Locating a target maximum zone-centre phonon frequency without LO shift within crystals of three elements

From a set of 10 crystals of three elements, a crystal with a maximum zone-centre phonon frequency without LO shift of 257.06 cm⁻¹, within 30.00 cm⁻¹, is to be found by successive PBEsol calculations with the unnamed code.

Values of the mean nearest-neighbour distance from earlier calculations are given below for all candidates.

```
candidate              mean nearest-neighbour distance (Å)
Al4Sb3As (Amm2)                                      2.570
ZrWN (P3m1)                                          2.153
TiNbSi2 (Immm)                                       2.566
Ge2SnSe3 (I4/mmm)                                    2.747
Ir2SiGe (Heusler)                                    2.616
ThLi2N2 (P-3)                                        2.104
ZnGaAu (half-Heusler)                                2.606
HfTiO4 (P2_1/c)                                      1.968
BaFe2As2 (I4/mmm)                                    2.499
MgSiO3 (Cmcm)                                        1.849
```

Among crystals of three elements, a lower maximum zone-centre phonon frequency without LO shift has mostly been found together with a larger mean nearest-neighbour distance in earlier work. The selection is guided accordingly. The search begins with BaFe2As2, for which a maximum zone-centre phonon frequency without LO shift of 323.84 cm⁻¹ is calculated. A larger mean nearest-neighbour distance is sought next because the value is too high, and Al4Sb3As, with a mean nearest-neighbour distance of 2.570 Å, gives 347.73 cm⁻¹. This result for Al4Sb3As runs counter to the rule of thumb, so the mean nearest-neighbour distance cannot be the sole determining factor. The search continues with the remaining candidates. A larger mean nearest-neighbour distance is sought next because the value is too high, and Ir2SiGe, with a mean nearest-neighbour distance of 2.616 Å, gives 247.84 cm⁻¹. This result is within the tolerance, so this crystal was identified as the one sought.